**Finding the biaxial strain in the (0001) plane at which Zr5Hf2N7 (R-3m) reaches a target volume per atom**

The question addressed here is which biaxial strain in the (0001) plane brings the volume per atom of Zr5Hf2N7 (R-3m) to 12.119 Å³, to within 0.010 Å³, and it is answered by a series of SevenNet-0 calculations with SevenNet. Only the settings -2.25, -1.5, -0.75 and 0 % are admissible in the runs, which means that the search proceeds over these values alone.

At −2.25 %, the starting point of the search, the result is 11.886 Å³.
As the current result is too low and stretching a crystal usually gives it more volume, the search continues on the side this indicates, with −0.75 %. That run gives 12.049 Å³.
A straight line through the last two runs reaches the target at about −0.11 %. The nearest available setting is 0 %, and there the calculation gives 12.124 Å³.
The target of 12.119 Å³ is thus met within the tolerance, which concludes the search.